For NbV2N3 (P-6), the density is to be brought to 6.81 g/cm³, within 0.01 g/cm³, by varying the biaxial strain in the (0001) plane. Calculations with LDA in GPAW supply the values. Calculations are available only at 0, +0.75, +1.5 and +2.25 %.

The search begins at +0.75 %, which gives 6.72 g/cm³. It is established that stretching a crystal usually lowers its density. With the value so far too low, the search continues at 0 %. The result is 6.80 g/cm³. With the target at 6.81 g/cm³, the result falls within the tolerance. The search therefore stops.